Goal: find the pressure at which Al2GaInO6 (R3) has a band gap of 3.26 eV, give or take 0.01 eV. Method: WC in SIESTA. The settings we could run are 0, 2.5, 5 and 7.5 GPa. Nothing in between was computed.

Run 1 at 0 GPa comes out at 2.97 eV. First run: an extreme setting, and the value is too low. There is nothing further out in that direction, so the search moves the other way. 2.5 GPa gives 3.07 eV. A linear estimate gives about 7.3 GPa. The closest available setting is 7.5 GPa, with 3.26 eV. That is within the tolerance, so the search stops here.